## Biaxial strain in its plane as a handle on the density of states near the Fermi level of NiSb2Te4 (single layer)

Let's find, for NiSb2Te4 (single layer), the biaxial strain in its plane at which the density of states near the Fermi level is 0.916 states/eV per atom, allowing 0.010 states/eV per atom either way. The calculations are done with PBE in VASP. Our options for the calculation are 0, +1, +2 and +3 %. Any answer has to be one of these.

At 0 %, the first calculation comes out at 0.768 states/eV per atom. Because the first run used an extreme setting and undershot, every remaining candidate lies on the same side. Next up is +1 %, and it comes out at 0.838 states/eV per atom. From a linear estimate based on the last two runs, the target should be near +2.1 %, so the next run is at +2 %, the nearest available, giving 0.916 states/eV per atom. That is within the tolerance, so we stop.